Effect of strain along [110] under uniaxial stress on the band gap of BN (zinc blende)

The question is at which strain along [110] under uniaxial stress the band gap of BN (zinc blende) reaches 3.989 eV, within 0.020 eV. We answer it with PBEsol calculations in VASP 6.6.1. For this question, the choice is limited to -3, -2, -1 and 0 %, since those are the only settings at which runs are possible.

The first run, at 0 %, gives 4.283 eV. Starting from an extreme setting, the first result was too high. Settings on that side are exhausted by definition, so we move inward to -1 %. The result there is 4.190 eV.

A linear estimate from the last two runs puts the target near -3.2 %. We run at -3 %, the closest available setting, and get 3.976 eV. This falls inside the tolerance, so no further runs are needed. In total the search took three runs.